A wanted surface energy among films with (11-20) faces that contain silicon: work so far

Among 13 films with (11-20) faces that contain silicon, I am looking for one with a surface energy of 0.675 J/m², within 0.050 J/m². I calculate the surface energy one candidate at a time with PET-OMAD-S in UPET 0.3.1.

For each candidate, the mean nearest-neighbour distance from earlier calculations is listed below.

<table>
<tr><th>candidate</th><th>crystal structure</th><th>film</th><th>mean nearest-neighbour distance (Å)</th></tr>
<tr><td>ZnSiN2(11-20)</td><td>R3m</td><td>4.6 Å</td><td>1.74</td></tr>
<tr><td>Si3C(11-20)</td><td>R3m</td><td>6.8 Å</td><td>1.98</td></tr>
<tr><td>SrSi2(11-20)</td><td>CdI2 type</td><td>9.9 Å</td><td>2.66</td></tr>
<tr><td>Si3GeSn2C4(11-20)</td><td>P3m1</td><td>5.2 Å</td><td>1.94</td></tr>
<tr><td>TiSiC2(11-20)</td><td>P3m1</td><td>6.5 Å</td><td>1.87</td></tr>
<tr><td>Si2GeSnC2(11-20)</td><td>P3m1</td><td>5.2 Å</td><td>1.96</td></tr>
<tr><td>Al4SiC2(11-20)</td><td>R-3m</td><td>5.3 Å</td><td>2.02</td></tr>
<tr><td>SrAl2Si2(11-20)</td><td>P-3m1</td><td>12.5 Å</td><td>2.61</td></tr>
<tr><td>MoSiC2(11-20)</td><td>R3m</td><td>7.8 Å</td><td>1.88</td></tr>
<tr><td>SiGe2Pb3(11-20)</td><td>P3m1</td><td>4.5 Å</td><td>2.70</td></tr>
<tr><td>Si5C(11-20)</td><td>P3m1</td><td>5.4 Å</td><td>2.10</td></tr>
<tr><td>HfSiC2(11-20)</td><td>R3m</td><td>9.8 Å</td><td>1.93</td></tr>
<tr><td>Si2Ge3C(11-20)</td><td>P3m1</td><td>3.7 Å</td><td>2.11</td></tr>
</table>

Earlier results for films with (11-20) faces that contain silicon show that those with a larger mean nearest-neighbour distance mostly have a lower surface energy, and I used this to guide my choice.

I started with TiSiC2(11-20). Its surface energy comes out as 1.981 J/m².

The value is above the target. I therefore chose SiGe2Pb3(11-20), with its larger mean nearest-neighbour distance of 2.70 Å, and got 0.539 J/m².

From a linear estimate over the last two runs, the mean nearest-neighbour distance should be about 2.62 Å. The closest remaining candidate is SrAl2Si2(11-20) at 2.61 Å, which gives 0.912 J/m².

A straight line through the last two results puts the target at a mean nearest-neighbour distance of about 2.67 Å. Of the remaining candidates, SrSi2(11-20) comes nearest (2.66 Å), and it gives 0.651 J/m².

This crystal meets the target of 0.675 J/m², and I stopped the search here.